## Selecting from crystals of space group P-62m that contain oxygen by volume per atom

We have 8 crystals of space group P-62m that contain oxygen and want one with a volume per atom of 17.060 Å³, allowing 0.300 Å³. Calculations with WC in SIESTA 5.4.2 are made for one candidate at a time.

For every candidate the mean atomic mass is known beforehand, and we list it below.

| candidate | mean atomic mass (u) |
|---|---|
| Ba2H3NO6 | 32.31 |
| La3VO6 | 56.37 |
| Y3TiO6 | 41.06 |
| La6TiVO12 | 56.21 |
| La3TiO6 | 56.06 |
| TiO | 31.93 |
| RbO | 50.73 |
| Sc3TiO6 | 27.87 |

Among crystals of space group P-62m that contain oxygen, a higher mean atomic mass has mostly gone together with a larger volume per atom in earlier results, and this guides our choice.

Our first candidate, La6TiVO12, has a volume per atom of 20.086 Å³. Too high, then, and so the next candidate should have a lower mean atomic mass. We take RbO (50.73 u) and find 20.626 Å³. Contrary to the rule of thumb, RbO took us further from the target. The mean atomic mass is evidently not the only factor, so we carry on. Since we are above the target, we choose a crystal with a lower mean atomic mass. Y3TiO6, at 41.06 u, gives 16.903 Å³. That is close enough to the target of 17.060 Å³, so this crystal is our answer.